The question addressed was which of 12 crystals that contain tin would have a band gap of 5.5 eV with a tolerance of 0.2 eV. Calculations with HSE12 in VASP 6.6.1 were performed on one candidate at a time. The atomic positions and cell shapes were taken from an earlier relaxation with HSE06. Values of the mean atomic mass, already known for every candidate, are given in the table below.

\begin{tabular}{lrr}
\hline
candidate & structure & mean atomic mass (u) \\
\hline
ZnSnAsP & P-4 & 72 \\
ZrSnO4 & I4\_1/a & 46 \\
ZnCuAgSnSe4 & P1 & 84 \\
ZnSnP2 & I-42d & 62 \\
SnO2 & rutile & 50 \\
ZrSn3O8 & I-42m & 48 \\
ZnSnAsP & I2\_12\_12\_1 & 72 \\
ZnCuAgSnSe4 & C2 & 84 \\
Zr2TiSnO8 & C222 & 40 \\
Zr3SnO8 & I-42m & 43 \\
ZnCuAgSnSe4 & I-4 & 84 \\
SnO2 & P4\_2/nmc & 50 \\
\hline
\end{tabular}

In earlier results for crystals that contain tin, crystals whose mean atomic mass was higher mostly had a smaller band gap. Candidates were chosen with this in mind.

For ZnCuAgSnSe4 (P1), the first candidate, the calculated band gap was 1.3 eV.

The value lay below the target, so the search moved to a lower mean atomic mass. For ZrSnO4, with 46 u, the calculation gave 5.6 eV.

With this result the search was complete, as the crystal met the target.